Target: a mean nearest-neighbour distance of 2.2223 Å for Y2O3 (R-3c), within 0.0020 Å. The setting varied is biaxial strain in the (11-20) plane, and each run uses PBE in VASP 6.6.1. No settings other than -2.4, -1.6, -0.8 and 0 % are available for calculation.

Starting at -0.8 % gives 2.2354 Å. Current value: too high. As stretching a crystal usually moves its atoms apart, the search turns to -1.6 %, which returns 2.2266 Å. Not yet far enough, so the search continues to -2.4 %, which gives 2.2175 Å. No available setting gives 2.2223 Å within the tolerance. The neighbouring settings -2.4 % and -1.6 % bracket it, and -1.6 % is the closer, with 2.2266 Å. On a straight line between them, the target is reached at about -1.98 %.